Finding the biaxial strain in the (001) plane that sets the density of HfTiO4 (P4/nbm)

The goal is a density of 7.795 g/cm³ for HfTiO4 (P4/nbm), within 0.010 g/cm³. We vary the biaxial strain in the (001) plane and calculate with SevenNet-0 in SevenNet 0.13.0. Calculations are available only at -2.4, -1.6, -0.8 and 0 %.

The first run, at 0 %, gives 7.622 g/cm³. Because stretching a crystal usually lowers its density, a result that is too low points to -0.8 %. That setting gives 7.706 g/cm³.

A straight line through the last two points meets the target near -1.65 %. We take -1.6 %, the nearest setting, which gives 7.790 g/cm³. The tolerance is met, and the search ends here.

The following table gives every run in sequence.

```
strain (%)	density (g/cm³)
0	7.622
-0.8	7.706
-1.6	7.790
```